The task in this exercise is to find the biaxial strain in the (001) plane that brings the mean nearest-neighbour distance of FeCoAs2 (Pmn2_1) to 2.2900 Å, to within 0.0010 Å, using PBEsol as implemented in VASP 6.6.1. Calculations are available only at the following settings: -2.4, -1.2, 0, +1.2 and +2.4 %.

The first run, at 0 %, gives 2.2866 Å. Physics tells us that stretching a crystal usually moves its atoms apart. With the current value too low, the search moves to +2.4 %, which gives 2.2996 Å.

Since the target falls between the values at 0 % and +2.4 %, the next run is at +1.2 %, between the two. The result is 2.2931 Å. Since 0 % and +1.2 % are neighbours and their results straddle 2.2900 Å without either falling within the tolerance, no available setting fits. The best we can do is +1.2 %, at 2.2931 Å. Drawing a straight line between the two results, the target is reached at about +0.6 %.